For CsIO3 (R3m), the biaxial strain in the (0001) plane is varied until the minimum direct gap comes to 4.099 eV within 0.010 eV. Method: HSE06@PBE, program: GPAW. Prior to these calculations, all structures had been relaxed with r2SCAN. The available settings are limited to -2.4, -1.6, -0.8 and 0 %.

The search begins at 0 %, which gives 4.185 eV. Since the first run, at the outermost setting, came out too high, the search is confined to the settings on one side of it. The next run, at -1.6 %, gave 4.011 eV. By a straight line through the two latest results, the target lies at about -0.79 %. The run at -0.8 %, nearest to it, gives 4.101 eV. This meets the target of 4.099 eV within the tolerance. No further runs were made.